### Candidates among crystals that contain silicon for a required density

Among 13 crystals that contain silicon, the one with a density of 3.91 g/cm³, within 0.09 g/cm³, was sought. The density was calculated for one candidate at a time with LDA in CP2K 2026.2. The candidates are listed below together with their known mean atomic mass.

```
candidate,structure,mean atomic mass (u)
Si7Ge4Pb,Cm,58
TiSi2C3,P3m1,23
Si3Ge2SnC2,Pm,47
Si3C,Pm,24
Si5Ge2Sn,Cm,51
Si3Ge2,Imm2,46
Mg3SiSe,P3m1,36
Si2Ge9Sn,Cm,69
Si2Sn,I4/mmm,58
Si4SnC5,P3m1,29
Si5Ge,I-4m2,36
MgSiSb2,Pna2_1,74
MgSiO3,Pnma,20
```

Among crystals that contain silicon, a higher mean atomic mass has been found in earlier results to go mostly with a higher density, and the choice of candidates was guided accordingly. The first candidate is Mg3SiSe, whose density was calculated as 2.81 g/cm³. As the value fell short of the target, Si7Ge4Pb, whose mean atomic mass is higher at 58 u, was calculated next and gave 4.49 g/cm³. The two most recent results, joined by a straight line, point to a mean atomic mass of roughly 50 u. Si5Ge2Sn, with 51 u, is the nearest remaining candidate, and its calculation gave 3.90 g/cm³. The search was accordingly concluded, this crystal being the one that was looked for.